Choice of the biaxial strain in the (001) plane for a given strain normal to the plane of CaSn3Se2S2 (P4/mmm)

This section finds the biaxial strain in the (001) plane that gives CaSn3Se2S2 (P4/mmm) a strain normal to the plane of -0.245 %. The tolerance is 0.050 %. PBEsol calculations in the unnamed plane-wave code are used. Runs are possible only at -2, -1, +1 and +2 %.

The search begins at +2 %, which gives -0.476 %. So far the value is too low. We know that a crystal that is stretched in a plane usually gets thinner across it. The search therefore moves to -1 % and obtains 0.241 %.

A straight line through the last two runs reaches the target at about +1.0 %. The nearest available setting is +1 %. It gives -0.239 %. This value is within the tolerance of the target. The search took three runs in total.